This search looks for the strain along [110] under uniaxial stress that gives SnPb4Te2S3 (I4mm) a transverse strain of 0.23 %, with a tolerance of 0.02 %. All runs use LDA in VASP. The available settings are limited to -2, -1, +1 and +2 %.

The search starts at -1 %, which gives 0.10 %.

It is known that a crystal that is stretched in one direction usually shrinks across it. The value so far being too low, -2 % was chosen next and gave 0.22 %.

The target of 0.23 % is met within the tolerance, and the search is complete.